# Looking among crystals that contain sodium for one with a given shear modulus

Among 12 crystals that contain sodium, I looked for one with a shear modulus of 6.53 GPa (within 0.90 GPa), calculating the candidates one after another with PBE in VASP 6.6.1.

Earlier calculations already give the volume per atom for every candidate, as listed here:

```
candidate          structure  volume per atom (Å³)
Na3Ag2Cl5               C2/m                 22.59
NaZnH3      cubic perovskite                 10.01
KNaSe           half-Heusler                 33.10
Na3CuBr4               P-43m                 32.45
NaSbSeS                  R3m                 24.83
NaAg3Cl4               P-43m                 28.31
Na2NbSbO6              Fm-3m                 12.44
Na2BrF                P4/mmm                 21.50
NaMgAs              P6_3/mmc                 23.16
Na3SbSe4               I-43m                 27.01
Na3LiBr3Cl               R3m                 31.85
K3NaSe2                P-4m2                 35.93
```

Since earlier results for crystals that contain sodium show that a larger volume per atom mostly comes with a lower shear modulus, that relation is used to decide which candidate to try.

1. For the first candidate, Na3CuBr4, the calculated shear modulus is 3.52 GPa.
2. The result is too low, so a crystal whose volume per atom is smaller comes next. That is Na3LiBr3Cl (31.85 Å³), which gives 3.45 GPa.
3. The result for Na3LiBr3Cl moved away from the target, against the rule of thumb, so the volume per atom is evidently not all that matters. The search continues regardless. Being too low, this calls for a candidate with a volume per atom that is smaller. NaAg3Cl4, at 28.31 Å³, gives 3.00 GPa.
4. This is a step away from the target for NaAg3Cl4, which the rule of thumb did not predict, so the volume per atom is not the whole story. The search continues with the remaining candidates. As the result lies below the target, the search continues with Na3SbSe4, where the volume per atom is smaller at 27.01 Å³, and obtains 6.03 GPa.

This is the crystal we were looking for, so the search stops here.